**Biaxial strain in the (0001) plane needed for a given band gap in Al2O3 (R-3c)**

At which biaxial strain in the (0001) plane does Al2O3 (R-3c) reach a band gap of 6.57 eV, within 0.03 eV? Runs with LDA in GPAW answer this. Runs are possible only at -3.6, -2.4, -1.2 and 0 %.

Run 1: −3.6 %, result 6.89 eV. Too high on the first run, which already used an extreme setting. The search can only continue on the opposite side. −2.4 % gives 6.73 eV. Straight-line estimate: −1.2 %. Next run at −1.2 %, the nearest available, returns 6.55 eV. This is within tolerance of the target, so the search ends.